Among 9 crystals that contain arsenic, one with a minimum direct gap of 0.396 eV is wanted. Results within 0.030 eV count as a match. The minimum direct gap comes from MS2 calculations in GPAW, done for one candidate after another. Before these calculations, all structures were relaxed with PBE. The following table gives the mean atomic mass of each candidate, which is already known.

| candidate | mean atomic mass (u) |
|---|---|
| Al4As3P (Amm2) | 45 |
| Ga8As7P (Pm) | 70 |
| Al3GaSbAs2P (Amm2) | 57 |
| AlGa5As5P (Pm) | 65 |
| AlGa2InAs4 (Cm) | 73 |
| B4Sb2AsP (Pm) | 49 |
| AlGa5As3P3 (Pm) | 58 |
| AlGa2As2P (Imm2) | 58 |
| GaBSbAs (R3m) | 69 |

We use a trend to guide the search. For crystals that contain arsenic, earlier results link a higher mean atomic mass to a smaller minimum direct gap in most cases.

The search begins with B4Sb2AsP. Its minimum direct gap is 0.820 eV.

The value lies above the target. A crystal with a higher mean atomic mass is therefore next. This is AlGa5As3P3, at 58 u. The result is 1.459 eV.

The rule of thumb did not work for AlGa5As3P3. Its result moved away from the target. Clearly, the mean atomic mass is not the only factor. The search goes on. Since the value is too high, the search moves to a higher mean atomic mass. The next candidate is AlGa2InAs4, with 73 u. It gives 0.397 eV.

The target is met by AlGa2InAs4, with 0.397 eV. It took three runs to get there.